The aim is the share of Cl replaced by Br at which CsCdCl3 (cubic perovskite) has an effective electron mass of 0.23 mₑ, to within 0.01 mₑ. Calculations use PBEsol in CP2K. Only the settings 0, 33.3, 66.7, 83.3 and 100 % are available for calculation, and no values in between can be run.

First, 33.3 %: the run gives 0.20 mₑ. That is too low, and one run does not show which way to go, so a second run follows at 83.3 %. It gives 0.15 mₑ. A straight line through the last two runs reaches the target at about 3 %. The nearest available setting, 0 %, gives 0.23 mₑ. This is within the tolerance. The search is complete after three runs.

For reference, the runs described so far are listed below in the order of their execution.

```
share replaced (%)  electron mass (mₑ)
33.3                              0.20
83.3                              0.15
0                                 0.23
```